**Finding the pressure that gives AlGa5N6 (Cm) a wanted band gap**

The question here concerns AlGa5N6 (Cm): what pressure brings its band gap to 2.329 eV, give or take 0.020 eV? Calculations with BLYP+D3(BJ), carried out in SIESTA 5.4.2, provide the answer. Runs can be made at 0, 2.5, 5 and 7.5 GPa, but not at values in between or beyond these.

The search opens with a run at 0 GPa, and the result is 2.215 eV. With the first setting at the end of the range giving a value that is too low, there is only one direction left in which to look. The search therefore continues with 2.5 GPa, which yields 2.319 eV. This meets the target of 2.329 eV within the tolerance, and so the search is finished.